This section determines which biaxial strain in the (001) plane brings the volume per atom of TaNbMo2 (Heusler) to 16.067 Å³ within 0.030 Å³, using PBEsol in Quantum ESPRESSO. Calculations are available only at -3, -2, -1 and 0 %.

At -3 %, the starting point, the value is 15.716 Å³.

So far the value is too low. It is known that stretching a crystal usually gives it more volume. The next run accordingly used -1 % and obtained 16.072 Å³.

This meets the target 16.067 Å³ within the tolerance, and no further run is needed.

By interpolation between the runs, the setting for exactly 16.067 Å³ is about -1.03 %.